One of 10 crystals that contain copper is wanted with a mean nearest-neighbour distance of 2.7162 Å, within 0.0300 Å. Candidates are calculated one at a time with PBEsol, using the unnamed code.

The mean atomic mass of all candidates is already available and is shown below.

```
candidate,structure,mean atomic mass (u)
Cu4SiGeO8,I-4,34
In4CuAg,Cmme,105
TiTaCu2,Heusler,89
Cu8SeSO2,F-43m,54
InCu4Au,F-43m,94
CoCu2Ag,P2,73
CuAu2Sn3,P-3m1,136
Ni2CuAg3Sn2,Amm2,93
Al4Cu,Ccce,34
BeCuS2,P-4m2,34
```

In earlier calculations on crystals that contain copper, a higher mean atomic mass has mostly been accompanied by a larger mean nearest-neighbour distance, which gives the search a sensible direction.

1. The first candidate is Cu4SiGeO8, and its mean nearest-neighbour distance comes out at 1.7709 Å.
2. The result falls short, which calls for a crystal with a higher mean atomic mass. The choice falls on CuAu2Sn3, at 136 u, and the calculation gives 2.7022 Å.

That is within the tolerance, so this crystal is the one the search was looking for, found after two runs.